# Selection from crystals of space group Cm by maximum zone-centre phonon frequency without LO shift

Which of 10 crystals of space group Cm has a maximum zone-centre phonon frequency without LO shift of 324 cm⁻¹, within 7 cm⁻¹? Candidates were calculated one at a time with PBE in VASP.

Values of the volume per atom from earlier calculations are given below for all candidates.

```json
[
  {"candidate": "Mg2Zn2TeSe3", "volume per atom (Å³)": 26.799},
  {"candidate": "Ti2SnPb3O9", "volume per atom (Å³)": 14.626},
  {"candidate": "Al2GaIn2P5", "volume per atom (Å³)": 22.911},
  {"candidate": "Mg2Cd2TeSe3", "volume per atom (Å³)": 29.936},
  {"candidate": "MgZnCd2Te4", "volume per atom (Å³)": 34.065},
  {"candidate": "Cd3TeSeS", "volume per atom (Å³)": 30.466},
  {"candidate": "AlIn4SbP4", "volume per atom (Å³)": 26.942},
  {"candidate": "Zn3CdSeS3", "volume per atom (Å³)": 22.451},
  {"candidate": "Mg3ZnSe4", "volume per atom (Å³)": 26.095},
  {"candidate": "Mg2Hg2TeSe3", "volume per atom (Å³)": 30.361}
]
```

Earlier results for crystals of space group Cm showed that those with a larger volume per atom mostly had a lower maximum zone-centre phonon frequency without LO shift. This guided the choice of candidates. First, MgZnCd2Te4 was calculated: 243 cm⁻¹. Being too low, the result pointed to a smaller volume per atom. Cd3TeSeS (30.466 Å³) was calculated next and gave 249 cm⁻¹. This was too low, so a crystal with a smaller volume per atom came next: Mg2Zn2TeSe3, whose volume per atom was 26.799 Å³. It gave 289 cm⁻¹. A linear estimate from the last two results pointed to a volume per atom of about 23.590 Å³. The nearest remaining candidate was Al2GaIn2P5 (22.911 Å³), which gave 416 cm⁻¹. Drawing a straight line through the last two results gave a volume per atom of about 25.728 Å³. Mg3ZnSe4, at 26.095 Å³, was closest among those left and gave 310 cm⁻¹. Search stopped after five runs. The results and the guiding rule placed the volume per atom of the wanted crystal between 22.911 Å³ and 26.095 Å³. No candidate left untried had a volume per atom in that interval. Closest result: Mg3ZnSe4, with 310 cm⁻¹.